We look for the crystal among 8 crystals of space group Pm-3 that contain antimony whose mean nearest-neighbour distance is 2.6491 Å, within 0.0070 Å, and calculate the mean nearest-neighbour distance of one candidate at a time with PET-OMAD-S in UPET. Each candidate's mean atomic mass is known in advance, as the following table shows.

| candidate | mean atomic mass (u) |
|---|---|
| Nb6BiSb | 111 |
| Ta6SnSb | 166 |
| Ta6AlSb | 154 |
| Nb6GaSb | 94 |
| Nb6SnSb | 100 |
| GaMo6Sb | 96 |
| Nb6AlSb | 88 |
| V6AlSb | 57 |

For crystals of space group Pm-3 that contain antimony, earlier results link a higher mean atomic mass to a larger mean nearest-neighbour distance in most cases, and the search relies on this link.

We begin with Nb6SnSb and obtain 2.6943 Å. Since the value is too high, the search moves to Nb6AlSb, whose mean atomic mass is lower at 88 u. Its result is 2.6450 Å. This matches the target of 2.6491 Å, and the search stops after two runs.